Target: a minimum direct gap of 5.428 eV for YPO4 (I4_1/amd), within 0.020 eV. To get there, the thickness of a film with (110) faces is changed and each run is calculated in the unnamed plane-wave code with r2SCAN+rVV10. Calculations are limited to 4.9, 7.3, 9.7 and 12.2 Å.

Run 1, at 9.7 Å, yields 5.383 eV. Too low so far, and one run does not show which way to go. A second run at 12.2 Å gives 5.442 eV. Close enough to 5.428 eV. Stopped after two runs.